## Adjusting the strain along [010] under uniaxial stress to set the density of CuPtAsS2 (Cmc2_1)

Calculations with PBEsol in the unnamed code were made to find at which strain along [010] under uniaxial stress the density of CuPtAsS2 (Cmc2_1) would come to 7.77 g/cm³, with a tolerance of 0.01 g/cm³. No settings other than -2.4, -1.2, 0, +1.2 and +2.4 % could be used for the runs.

Starting at 0 %, the calculation gave 7.71 g/cm³. Because stretching a crystal usually lowers its density, and the value up to this point was too low, -1.2 % was taken as the next setting. It yielded 7.74 g/cm³. By a linear estimate through the last two points, the target lay at about -2.4 %. At -2.4 %, the nearest setting that could be used, the result was 7.77 g/cm³. It fell within the tolerance, so the search stopped at this point.